We sought the share of Ta replaced by Nb at which the bulk modulus of TaC (rock salt) reaches 300.10 GPa, within 2.00 GPa, using PET-OMAD-S calculations in UPET. Runs can be carried out only at 0, 25, 50, 75 and 100 %, with no intermediate settings.

We began at 0 %, which yields 307.27 GPa. With the first run placed at one end of the range of settings and its result too high, all remaining candidates lie on a single side. Among them, 25 % comes next, and it gives 298.70 GPa.

The value is within the tolerance, which ends the search. By interpolating between the calculated points, we estimate that exactly 300.10 GPa is reached near 20.9 %.